Among 10 crystals that contain titanium, we look for a shear modulus of 75 GPa, allowing a tolerance of 2 GPa. The shear modulus is computed with PET-OMat-S in UPET, one candidate at a time.

The table below lists the formation energy of the candidates, as obtained in earlier calculations.

| candidate | structure | formation energy (eV/atom) |
|---|---|---|
| ZrTiSi2 | Pmmm | -0.514 |
| Ti3TaSi6Ge2 | C2 | -0.478 |
| TiTaSi2 | Pmmm | -0.379 |
| TiNiSi2 | P4/mmm | -0.501 |
| TiNb5CN5 | P4mm | -1.012 |
| TiCoNiSi6 | P3m1 | -0.374 |
| ZrHf4Ti2IrSi8 | Pm | -0.715 |
| Ti3NbSi4 | Pmm2 | -0.458 |
| HfTi2VN4 | P2/m | -1.575 |
| Ti2CoNiGe2 | Pmn2_1 | -0.637 |

For crystals that contain titanium, earlier results indicate that the shear modulus is mostly lower when the formation energy is higher. The search makes use of this. A first calculation for TiNiSi2 yields 51 GPa. With the result below the target, we continue with ZrHf4Ti2IrSi8, whose formation energy is lower at -0.715 eV/atom. It gives 76 GPa. This value agrees with the target of 75 GPa within the tolerance, so this crystal is the one looked for.